At which number of layers does the band gap of MoSe2 (P6_3/mmc) come to 1.65 eV, within 0.04 eV? Runs with LDA in CP2K 2026.2 were made to find out. No runs were possible between or beyond the listed settings, which were 1, 2, 3 and 5 layers.

The first run, at 2 layers, gave 1.12 eV. The result fell short of the target, but a single run gave no direction. A second run at 3 layers gave 0.94 eV. The direction was wrong. The next run was placed on the other side, at 1 layer, and gave 1.63 eV. This was within the tolerance, and the search ended after three runs.